### Screening crystals that contain calcium for a target volume per atom

Which of 10 crystals that contain calcium has a volume per atom of 45.8 Å³, to within 1.0 Å³? We calculate the volume per atom for one candidate at a time, using r2SCAN in VASP. Before we start, here is the mean atomic mass of each candidate, which is known in advance.

| candidate | structure | mean atomic mass (u) |
|---|---|---|
| Ca2SO | Pmma | 32.05 |
| CaLiN | Pnma | 20.34 |
| CaIn10Hg | P6/mmm | 115.74 |
| K2CaSiO4 | I-42m | 26.29 |
| CaH2 | P6_3/mmc | 14.03 |
| CaBrCl | half-Heusler | 51.81 |
| CaZnF4 | I4_1/a | 30.24 |
| RbCaBr3 | cubic perovskite | 73.05 |
| BaCaPI | Pmm2 | 83.82 |
| SrCaNbGaO6 | I-4 | 38.63 |

A helpful pattern from earlier results on crystals that contain calcium is that a higher mean atomic mass usually comes with a larger volume per atom. We follow it when choosing.

Our first calculation is for RbCaBr3, and it gives 36.7 Å³.

That is too low, so we pick a crystal with a higher mean atomic mass: BaCaPI, whose mean atomic mass is 83.82 u. It gives 46.0 Å³.

This is within the tolerance, so this crystal is the one we were looking for.